Our question is which of 13 films that contain arsenic has an electron affinity equal to 4.11 eV, within a tolerance of 0.04 eV. We answer it by calculating one candidate at a time, with HSE06 in VASP 6.6.1. The crystal structures used here had previously been relaxed with r2SCAN. For each candidate, the band gap is known from earlier calculations and is shown below.

```
candidate	crystal structure	film	band gap (eV)
B5Sb2AsP2(11-20)	R3m	3.4 Å	2.0
In3Sb2As(010)	Imm2	13.5 Å	0.9
Al3SbAs2(11-20)	P3m1	6.2 Å	0.8
AlTlAsP(11-20)	P3m1	10.3 Å	1.2
In3As2P(100)	I-4m2	4.3 Å	2.2
Al4Sb3As(11-20)	R3m	8.5 Å	1.5
Al3BiSbAs(11-20)	P3m1	8.6 Å	1.3
GaAlAs2(11-20)	R3m	6.0 Å	0.9
InAs(110)	zinc blende	10.7 Å	1.3
Al7Sb2As5(110)	–	14 Å, Sb at the surface	1.0
B5SbAs4(11-20)	R3m	3.4 Å	1.9
AlGa2Sb2As(11-20)	P3m1	8.5 Å	1.4
Ga2BAs3(11-20)	P3m1	7.7 Å	1.4
```

For films that contain arsenic, earlier results suggest a simple rule: where the band gap is larger, the electron affinity is mostly smaller. We let this rule guide the search. Our starting candidate is Ga2BAs3(11-20), whose electron affinity is found to be 3.97 eV. We are below the target, so we look for a smaller band gap. The choice falls on AlTlAsP(11-20), with 1.2 eV, which gives 4.10 eV. With this result we have found the crystal we were looking for, and no further candidates need to be examined.